Using PBEsol in GPAW, we look for the pressure at which BAs (zinc blende) has a mean nearest-neighbour distance of 2.0414 Å, give or take 0.0020 Å. Calculations are only available at the following settings: 0, 3, 6 and 12 GPa.

The first run, at 0 GPa, gives 2.0674 Å. So far the result is too high. We know that pressure usually brings the atoms closer together, and that points the search toward 3 GPa. The run with 3 GPa gave 2.0535 Å.

A straight line through the last two runs reaches the target at about 5.6 GPa. The nearest available setting is 6 GPa, which gives 2.0407 Å. This is close enough to the target of 2.0414 Å, and the search ends after three runs.